The question is at which biaxial strain in the (001) plane the mean nearest-neighbour distance of NiSi (Pmmn) reaches 2.3436 Å, within 0.0020 Å. I answer it with PW91 calculations in SIESTA. For this check, calculations are possible at 0, +1.2, +2.4 and +3.6 % only, and I cannot add intermediate settings.

Starting point: 0 %, with a result of 2.3618 Å. The first run was at the end of the setting range, and its value was too high. With only one direction left, I moved to +2.4 %, which gave 2.3313 Å. A linear estimate from the last two points puts the target near +1.4 %. I ran the closest setting, +1.2 %, and got 2.3434 Å. This value is acceptable, and I stopped the search.